### Finding the pressure that gives In4Te2SeS (Fmm2) a chosen lattice parameter c

The aim here is a lattice parameter c of 11.0215 Å for In4Te2SeS (Fmm2), to within 0.0300 Å, by adjusting the pressure. Each trial is a calculation with PBEsol in GPAW 26.7.0. The calculations can only be carried out at a fixed set of settings, namely 0, 1, 2 and 4 GPa.

Starting at 0 GPa, the calculation returns 11.4917 Å. The value so far is too high. Since pressure usually shortens the lattice parameters, the next setting to try is 1 GPa, on the side this points to. It gives 11.1061 Å. The direction was right and the step too small. At 2 GPa, further along, the result is 10.9564 Å. Two adjacent settings, 1 GPa and 2 GPa, produce results on opposite sides of 11.0215 Å, but both are too far from it to count. The search therefore finds no suitable setting. The closest result belongs to 2 GPa, at 10.9564 Å, and linear interpolation between the two puts the target near 1.6 GPa.

The following table gathers the runs from the account above, from first to last.

```
pressure (GPa),c (Å)
0,11.4917
1,11.1061
2,10.9564
```